This report covers a search for the share of W replaced by V that gives WS2 (R3m) a maximum gap near the Fermi level of 0.701 eV within 0.060 eV, based on GFN1-xTB calculations in tblite. Calculations are restricted to the settings 0, 8.33, 14.29 and 25 %.

The first run, at 14.29 %, gives 0.852 eV. The result lies above the target. A second run at 25 % is made to find the direction and yields 0.659 eV. That meets the target of 0.701 eV within the set tolerance, so no further runs are needed. An interpolation between the runs places exactly 0.701 eV at about 22.67 %.